### The biaxial strain in the (001) plane at which TiAg (P4/nmm) reaches a given volume per atom

To find the biaxial strain in the (001) plane at which TiAg (P4/nmm) has a volume per atom of 17.629 Å³ (within 0.010 Å³), calculations were run with EAM using LAMMPS 22 Jul 2025. Within this data set, results can only be looked up at -0.75, 0, +0.75 and +1.5 %.

Starting at +0.75 %, the calculation gives 17.764 Å³.

We know that stretching a crystal usually gives it more volume. With the value so far too high, the next run is placed at −0.75 %. It gives 17.628 Å³. That lies close enough to the target of 17.629 Å³, so no further runs are needed.